Here we look for the pressure at which the maximum zone-centre phonon frequency without LO shift of InSb (zinc blende) equals 183 cm⁻¹, within 2 cm⁻¹, based on PBEsol calculations in VASP 6.6.1. Runs are available only at the following settings: 0, 2, 4, 6 and 8 GPa.

The first run, at 4 GPa, gives 193 cm⁻¹. Since the result lies above the target and one run says nothing about the trend, a second run is made at 6 GPa. It yields 201 cm⁻¹. A straight line through the last two runs reaches the target at about 1.5 GPa. The nearest available setting is 2 GPa, which gives 183 cm⁻¹. This result is close enough to the target of 183 cm⁻¹, and the search stops after three runs.